This example shows how to search for the biaxial strain in the (11-20) plane that brings the refractive index at 193 nm of MgSiO3 (R-3) to 1.944, within 0.005. Each run is an r2SCAN calculation in VASP. We are limited to a fixed set of settings here, namely -3, -1.5, 0, +1.5 and +3 %, so no other values can be chosen.

At 0 %, the first run comes out at 1.880. This is below the target. To see which way to move, we need a second run, so we try -3 % and get 1.853. The result moved away from the target, so we turn round and try +3 %, which gives 1.946. This lies within the tolerance, so the search is finished after three runs.